## Selecting from crystals of space group R-3m by mean nearest-neighbour distance

Our target is a mean nearest-neighbour distance of 2.7287 Å, with a tolerance of 0.0200 Å. The candidates are 11 crystals of space group R-3m. We compute their mean nearest-neighbour distances one by one with MACE-MPA-0 in MACE 0.3.16. Each candidate's mean atomic mass is given below. These values are known before the search begins.

```
candidate  mean atomic mass (u)
Ni3PtSi8                   49.7
Ti4VN5                     31.2
Al4CuRu                    45.4
VSnO2                      50.4
Sc2CO                      29.5
FeCo2Ni4                   58.4
Y2AlGa2N5                  41.4
TlCd3                     135.4
Sc2AsSe                    61.0
TiSiO4                     23.3
Hf2Ta3N5                   97.0
```

Earlier results for crystals of space group R-3m show a trend. Those with a higher mean atomic mass mostly have a larger mean nearest-neighbour distance. We use this to guide the choice.

1. Step 1: calculate Sc2CO. The result is 2.2807 Å.
2. Too low. Next comes Sc2AsSe, with a higher mean atomic mass of 61.0 u. It yields 2.7181 Å.

The result agrees with the target 2.7287 Å within the tolerance. The search ends with this crystal after two runs.